Looking for the share of Ge replaced by As that gives Si3Ge2C (Cm) a lattice parameter a of 13.5574 Å (within 0.0070 Å). Using PBEsol in the unnamed code. We can compute at 0, 8.33, 12.5 and 25 % and at no other settings.

First run at 0 %: 13.6165 Å. Too high at the first run, which sat at the edge of the settings. So we can only go one way. The next run uses 12.5 %. Result: 13.5257 Å.

From a straight line through the last two results: about 8.1 %. Nearest setting, 8.33 %, gives 13.5536 Å. The result is within the tolerance. The search is finished after three runs.